Using GLLB-SC in GPAW, we determine the pressure at which SiGeO4 (Fmmm) attains a minimum direct gap of 8.544 eV, to within 0.050 eV. All crystal structures are relaxed beforehand with r2SCAN. We compute this quantity only at 0, 4, 8, 12 and 16 GPa.

Starting at 0 GPa, we obtain a value of 7.306 eV. The search starts at one end of the range, where the value turns out too low. The remaining settings all lie on one side, and the run with 8 GPa returns 8.175 eV. Drawing a straight line through the two latest results places the target at about 11.4 GPa. At the nearest setting, 12 GPa, we find 8.442 eV.

Moving further, to 16 GPa, gives 8.579 eV, as the previous step went the right way but stopped short of the target. This result lies within the tolerance, and the search ends. Between the runs, an interpolation gives exactly 8.544 eV at roughly 14.98 GPa.